Finding the biaxial strain in the (100) plane that gives ZrSiTe (P4/nmm) the density we want

Our goal here is a density of 6.58 g/cm³ for ZrSiTe (P4/nmm), within 0.01 g/cm³. We vary the biaxial strain in the (100) plane and calculate each setting with LDA in CP2K 2026.2. Here the calculations cover -0.5, 0, +0.5 and +1 % and no other settings.

At 0 %, our first calculation gives 6.67 g/cm³.

Right now we are too high. Here the physics helps: stretching a crystal usually lowers its density. That points us to +1 %, which gives 6.58 g/cm³. We are within the tolerance now, so we can stop. In total it takes two runs.